Among 11 crystals that contain zirconium, we look for an effective hole mass of 2.04 mₑ. Anything within 0.06 mₑ will do. The effective hole mass comes from PBE calculations in Quantum ESPRESSO, done for one candidate after another. Keep in mind where the structures come from. They were relaxed earlier with PBEsol. The table below lists the minimum direct gap for each candidate. These values come from earlier calculations.

```
candidate   structure  minimum direct gap (eV)
ZrGeO4        P-42_1m                     2.63
ZrTiPb2O6         R3m                     2.79
ZrHfSi2O8       I-4m2                     5.22
ZrTiO4         P2_1/m                     3.36
ZrSiC2         P6_3mc                     0.91
Zr2HfSnS8         I-4                     1.14
Zr3Si3N8           R3                     2.51
ZrHfPb2O6         R3m                     3.09
ZrHfGeSnO8         Pm                     2.14
ZrPbBi2O6         R32                     1.07
BaZrS3           Pnma                     0.99
```

We can use a trend seen in crystals that contain zirconium. Those with a larger minimum direct gap mostly have a larger effective hole mass. We begin with ZrTiPb2O6. Its calculated effective hole mass is 0.63 mₑ. Since the value is too low, a crystal with a larger minimum direct gap is chosen next. This is ZrHfSi2O8, with 5.22 eV, and it gives 2.42 mₑ. Too high, so the next pick has a smaller minimum direct gap. That is ZrTiO4, at 3.36 eV, and it comes out at 2.06 mₑ. This crystal meets the target, 2.04 mₑ, and we stop after three runs.